This section describes a search for the biaxial strain in the (0001) plane that brings the volume per atom of MgTe (wurtzite) to 34.2 Å³, within 0.1 Å³. All runs use optB88-vdW in SIESTA 5.4.2. Calculations are available only at the following settings: -1.5, -0.75, 0, +0.75 and +1.5 %.

A first calculation is carried out at 0 %. It gives 34.5 Å³.

The present value is too high. As stretching a crystal usually gives it more volume, the appropriate next setting is -0.75 %. The calculation at this setting gives 34.2 Å³. This is sufficiently close to 34.2 Å³, and the search concludes at this point.